My question here is which of 11 crystals that contain potassium reaches an elastic constant C12 of 101.15 GPa, with a tolerance of 4.00 GPa. I answered it by calculating candidates one after another with SevenNet-l3i5 in SevenNet. I begin with the volume per atom of the candidates, known from earlier calculations and given in the table below.

```
candidate,structure,volume per atom (Å³)
KLaHf2O6,P4/mmm,14.034
KBrO4,I4_1/a,17.621
KCeRu2O6,P4/mmm,12.401
KTlI2,P-3m1,45.650
KBiF6,P4_2/mcm,18.810
KTlBr2,P-3m1,38.727
KTlCl2,P-3m1,34.033
K2NbSbO6,Fm-3m,13.114
K3Ta2NbO9,P-3m1,13.181
KBiF4,R-3m,17.718
KGdSeO,R3m,22.772
```

For crystals that contain potassium, previous results indicate that the elastic constant C12 is mostly lower when the volume per atom is larger. This tells me which candidate to take next.

1. A first calculation, for KBiF4, gives 40.82 GPa.
2. As the value is too low, I went on to KCeRu2O6, whose volume per atom of 12.401 Å³ is smaller. The calculation gives 104.12 GPa.

With 104.12 GPa, KCeRu2O6 lies within the tolerance of the target, and the search ends after two runs.